The question is at which strain along [100] under uniaxial stress the mean nearest-neighbour distance of TaAlRu2 (P4/mmm) reaches 2.6676 Å, within 0.0007 Å. I answered it with PBE calculations in VASP 6.6.1. The setup allows runs at -1.5, -0.75, 0, +0.75 and +1.5 % and at no other settings.

Run one, at 0 %: 2.6710 Å. The value so far is too high. Since stretching a crystal usually moves its atoms apart, the next run was -1.5 %, which gave 2.6637 Å. A linear estimate through the last two runs gives about -0.70 %. -0.75 % is the nearest setting there, with 2.6673 Å. That is close enough to 2.6676 Å, so no further runs are needed.